## Search for a given electron affinity among films that contain nitrogen

Which of 9 films that contain nitrogen has an electron affinity of 2.97 eV, within a tolerance of 0.08 eV? To answer this, the electron affinity is computed for each candidate in turn with rev-vdW-DF2 in CP2K. Structural relaxation preceded these calculations and was performed with r2SCAN. The band gaps of the candidates are known from previous calculations and are given below.

```
candidate,crystal structure,film,band gap (eV)
Ga2In2AsN3(11-20),R3m,7.1 Å,0.34
AlBN2(11-20),R3m,7.1 Å,2.08
Sc3AlN4(11-20),R-3m,6.2 Å,1.15
AlGa3PN3(010),Cm,5.0 Å,1.29
Sc3In2N5(010),Immm,6.8 Å,1.24
ScAl5N6(010),C2/m,13.2 Å,0.99
Sn3N4(0001),P6_3/m,3.4 Å,1.19
MgSiN2(010),Pna2_1,12.9 Å,2.95
GaAlN2(010),Cm,7.9 Å,2.16
```

Prior results for films that contain nitrogen suggest that the electron affinity is mostly smaller where the band gap is larger, and the search makes use of this relation. The search begins with Ga2In2AsN3(11-20), for which the calculation gives 4.77 eV. As the result is too high, AlBN2(11-20) is chosen next, its band gap of 2.08 eV being larger. It produces 2.97 eV. With this value the search is complete, as this crystal meets the requirement.